The aim is to find which of 13 crystals of space group P4/mmm has a volume per atom of 12.08 Å³ to within 0.80 Å³. Candidates are taken one at a time and calculated with PBEsol in Quantum ESPRESSO. For every candidate we already know the mean atomic mass, as listed below.

```
candidate   mean atomic mass (u)
Cs2AgAsBr6                 92.80
Cs2PtCl4                   86.10
SnPbTe2                   145.28
Y2InPdSi4                  63.92
RbZn4As3                   71.47
BaTiSO2                    49.85
AlCu                       45.26
NiRuGe2                    76.26
ScVCd2O6                   41.67
HgPd                      153.50
Ba2ScTaO6                  59.66
Ag2Au3                    161.33
NbAl2Ni4Mo                 59.70
```

Earlier results suggest a useful rule for crystals of space group P4/mmm: those with a higher mean atomic mass mostly have a larger volume per atom. The search followed this rule.

The first candidate is Cs2AgAsBr6, and its volume per atom comes out as 31.68 Å³.

The result is above the target. We therefore pick AlCu, whose mean atomic mass is lower at 45.26 u, and obtain 12.89 Å³.

A straight-line estimate through the latest two results gives a mean atomic mass of about 43.21 u. Of the candidates not yet calculated, ScVCd2O6 lies nearest, at 41.67 u, and yields 11.71 Å³.

This crystal is the one the search was after. Finding it took three runs in total.